Problem: which of 14 crystals that contain cobalt has a density of states near the Fermi level of 0.938 states/eV per atom, within 0.040 states/eV per atom? The density of states near the Fermi level is calculated with LDA in CP2K 2026.2, one candidate at a time. The structures used here are those relaxed with PBEsol.

The table below gives the known mean atomic mass of each candidate.

\begin{tabular}{lr}
\hline
candidate & mean atomic mass (u) \\
\hline
TiCo3 (Cu3Au type) & 56 \\
CoNi3Si2Ge2 (P4mm) & 55 \\
CoNiB2 (P2\_1/m) & 35 \\
MnFeCo2 (Imm2) & 57 \\
Al3CoNi2 (P4/mmm) & 43 \\
FeCo3 (Pmmm) & 58 \\
MnCo2Si (Heusler) & 50 \\
Fe3Co (Immm) & 57 \\
FeCo3 (P2/m) & 58 \\
Co4GeSn (P-6m2) & 71 \\
Al4Co3 (Cm) & 41 \\
CrAlCo2 (Heusler) & 49 \\
Fe2Co (R32) & 57 \\
Al2Co (Cmcm) & 38 \\
\hline
\end{tabular}

The choice is guided by earlier results for crystals that contain cobalt: in these, a higher mean atomic mass mostly comes with a higher density of states near the Fermi level.

Fe3Co is calculated first and gives 0.482 states/eV per atom.

Too low. Next is a crystal with a higher mean atomic mass, namely Co4GeSn (71 u), which gives 1.318 states/eV per atom.

Too high, so a lower mean atomic mass is chosen: FeCo3 (Pmmm), at 58 u. Result: 0.946 states/eV per atom.

This is the crystal that was looked for. The search took three runs.